Which of 10 crystals of space group P3m1 that contain phosphorus has a maximum zone-centre phonon frequency without LO shift of 435.9 cm⁻¹, within 10.0 cm⁻¹? To find out, we calculate the maximum zone-centre phonon frequency without LO shift with MACE-MPA-0 in MACE 0.3.16, one candidate at a time. We can start from earlier results, which give the following values of bulk modulus for the candidates.

| candidate | bulk modulus (GPa) |
|---|---|
| InB5Sb4P2 | 110 |
| GaB2P3 | 110 |
| In3AsP2 | 63 |
| Al3AsP2 | 93 |
| InBP2 | 70 |
| AlGa3SbP3 | 68 |
| GaIn2As2P | 58 |
| Al8Bi3Sb3P2 | 56 |
| Ga3AsP2 | 78 |
| GaBPN | 104 |

For crystals of space group P3m1 that contain phosphorus, earlier results show that bulk modulus and maximum zone-centre phonon frequency without LO shift tend to rise together: a higher bulk modulus mostly means a higher maximum zone-centre phonon frequency without LO shift. We use this to pick the next candidate.

We start with GaBPN, which comes out at 593.7 cm⁻¹.

That is too high, so the next pick has a lower bulk modulus: Ga3AsP2, at 78 GPa. It gives 358.7 cm⁻¹.

The last two results, joined by a straight line, reach the target at a bulk modulus of about 87 GPa. Among the remaining crystals, Al3AsP2 is nearest with 93 GPa, giving 430.2 cm⁻¹.

With this result, the search is over: this is the crystal we wanted, found after three runs.